The aim is the strain along [0001] under uniaxial stress at which Mg2TiGeO6 (R3) has an effective hole mass of 1.477 mₑ, to within 0.008 mₑ. Calculations use SCAN in VASP 6.6.1. Before these calculations, all structures had been relaxed with PBEsol. The available settings are -0.8, 0, +0.8 and +1.6 %. No other setting can be run.

A first run at 0 % yields 1.575 mₑ. That lies above the target. To find the direction, a second run is made at +1.6 %, and it gives 1.475 mₑ.

That result is within the tolerance, and the search stops after two runs. Interpolating between the runs places exactly 1.477 mₑ near +1.568 %.